Calculations with bond-order, run in LAMMPS 22 Jul 2025, are used to find the biaxial strain in the (001) plane that gives GaAs (zinc blende) a density of 5.21 g/cm³ within 0.02 g/cm³. The runs are restricted to the settings -3, -1.5, 0, +1.5 and +3 %. Intermediate values cannot be computed.

Starting at 0 %, the result is 5.29 g/cm³. It is known that stretching a crystal usually lowers its density. With the current value too high, this points to +3 % as the next setting, which gives 5.12 g/cm³. A straight line through the last two runs reaches the target at about +1.4 %. The nearest setting available is +1.5 %, which gives 5.20 g/cm³. The target is 5.21 g/cm³, and this result falls within the tolerance. The search ends after three runs.